At what biaxial strain in the (010) plane does the density of TaAs2 (C2/m) come to 10.23 g/cm³, within 0.02 g/cm³? To find out, we ran PBEsol calculations in VASP at several settings. The settings open to us are -0.8, 0, +0.8 and +1.6 %, and no runs are possible in between.

Starting from 0 %, the result is 10.35 g/cm³. Our current value is too high. Physics points the way here: stretching a crystal usually lowers its density. Following that, we moved to +1.6 % and obtained 10.13 g/cm³. The linear estimate from the last two runs is about +0.87 %. The closest setting we can use is +0.8 %, which yields 10.24 g/cm³. This lies within the tolerance of the target, so the search ends here, after three runs.